The question was which of 13 crystals of space group I4/mmm had a volume per atom of 21.0 Å³, within 0.3 Å³. We calculated the volume per atom one candidate at a time, with PET-OMat-S in UPET 0.3.1. What we knew going in was the mean atomic mass of each candidate, shown below.

```
candidate  mean atomic mass (u)
BaCu2As2                  82.85
Cr2Ga                     57.91
Fe2Pd3                    86.19
NiIr2Si6                  67.96
BaNi2As2                  80.91
Bi2TeO2                  115.51
Ga2InN3                   49.38
TiAgGe                    76.12
V8Cr                      51.06
YNi2P2C                   46.71
SrIn2Si2                  74.69
CaRu2P2                   60.83
BaMn2As2                  79.41
```

Earlier results for crystals of space group I4/mmm showed that those with a higher mean atomic mass mostly had a larger volume per atom. We used that to guide the choice.

The first candidate was V8Cr, and its volume per atom came out as 13.2 Å³. To bring the value up, the next pick had a higher mean atomic mass. It was Fe2Pd3, whose mean atomic mass was 86.19 u, and the result was 14.5 Å³. Since the result was below the target, we moved to a higher mean atomic mass and took Bi2TeO2 (115.51 u), which gave 20.8 Å³. So this was the crystal we had been looking for.